Finding a target defect formation energy among aluminium vacancies

To find, among 14 aluminium vacancies, the one with a defect formation energy of 2.2 eV, within 0.4 eV, I calculated the candidates one by one using PET-OMat-S in UPET 0.3.1.

For each candidate, the outward shift of the neighbours is known from earlier calculations. Here they are:

<table>
<tr><th>candidate</th><th>crystal structure</th><th>defect</th><th>mean outward shift of neighbours (Å)</th></tr>
<tr><td>GaAl3N4</td><td>P3m1</td><td>Al vacancy (site 1 of 3), cell of 31 atoms</td><td>0.207</td></tr>
<tr><td>Al</td><td>P6_3/mmc</td><td>Al vacancy (site 2 of 2), cell of 47 atoms</td><td>−0.029</td></tr>
<tr><td>Zr5Al2C3</td><td>R-3m</td><td>Al vacancy, cell of 29 atoms</td><td>−0.009</td></tr>
<tr><td>Ca4Al6SO12</td><td>I-43m</td><td>Al vacancy, cell of 45 atoms</td><td>0.091</td></tr>
<tr><td>Al2In3As3P2</td><td>R3m</td><td>Al vacancy (site 2 of 2), cell of 29 atoms</td><td>−0.096</td></tr>
<tr><td>Al2GaN3</td><td>P3m1</td><td>Al vacancy (site 1 of 2), cell of 23 atoms</td><td>0.235</td></tr>
<tr><td>AlSb</td><td>zinc blende</td><td>Al vacancy, cell of 53 atoms</td><td>−0.258</td></tr>
<tr><td>NbAlCo2</td><td>Heusler</td><td>Al vacancy, cell of 31 atoms</td><td>0.007</td></tr>
<tr><td>AlCu</td><td>P-1</td><td>Al vacancy (next to 3 Al and 8 Cu), cell of 29 atoms</td><td>−0.032</td></tr>
<tr><td>TiAl3</td><td>Cmmm</td><td>Al vacancy (next to 10 Al and 2 Ti), cell of 35 atoms</td><td>−0.035</td></tr>
<tr><td>Sc2AlInN4</td><td>P3m1</td><td>Al vacancy, cell of 31 atoms</td><td>0.275</td></tr>
<tr><td>Al2CdTe4</td><td>I-4</td><td>Al vacancy (site 2 of 2), cell of 34 atoms</td><td>−0.321</td></tr>
<tr><td>GaAlP2</td><td>P3m1</td><td>Al vacancy, cell of 35 atoms</td><td>−0.069</td></tr>
<tr><td>ScAlBi2O6</td><td>R3</td><td>Al vacancy, cell of 39 atoms</td><td>0.261</td></tr>
</table>

Since earlier results for aluminium vacancies show that a larger outward shift of the neighbours mostly comes with a higher defect formation energy, I let this guide the choice.

The first candidate was the Al vacancy in Al2In3As3P2, with a defect formation energy of 3.9 eV. Since the result was above the target, I moved to the Al vacancy in AlSb, with a smaller outward shift of the neighbours of −0.258 Å, and got 2.1 eV. That matches 2.2 eV, so this crystal is the one the search was after.